This search identifies, among 11 crystals of space group P-3m1, a crystal whose effective hole mass equals 0.31 mₑ within 0.06 mₑ, calculating one candidate at a time (PBE, the unnamed code).

Previously calculated band gaps of the candidates are given below.

```json
[
  {"candidate": "HfSnO4", "band gap (eV)": 2.13},
  {"candidate": "Cs2NaPb3I9", "band gap (eV)": 1.52},
  {"candidate": "Mg2PbSe2S", "band gap (eV)": 1.09},
  {"candidate": "ZrTi2Pb3O9", "band gap (eV)": 2.15},
  {"candidate": "YAl2N3", "band gap (eV)": 0.65},
  {"candidate": "Zr2TiO6", "band gap (eV)": 1.92},
  {"candidate": "LaAl2BiO6", "band gap (eV)": 2.26},
  {"candidate": "MgSnPb4Te6", "band gap (eV)": 0.63},
  {"candidate": "La2LuAl3O9", "band gap (eV)": 3.35},
  {"candidate": "HfTiO4", "band gap (eV)": 3.49},
  {"candidate": "Zr2HfO6", "band gap (eV)": 3.39}
]
```

The choice is guided by earlier results for crystals of space group P-3m1: those with a larger band gap mostly have a larger effective hole mass. First, ZrTi2Pb3O9 is calculated: 0.52 mₑ. The result exceeds the target. Next is Zr2TiO6, with a smaller band gap of 1.92 eV, which yields 0.72 mₑ. Against the rule of thumb, the value for Zr2TiO6 moved away from the target. The band gap is therefore only a partial guide, and the search proceeds. Since the value lies above the target, we turn to Mg2PbSe2S, whose band gap is smaller at 1.09 eV. It gives 0.35 mₑ. This crystal is the one sought, and the search ends.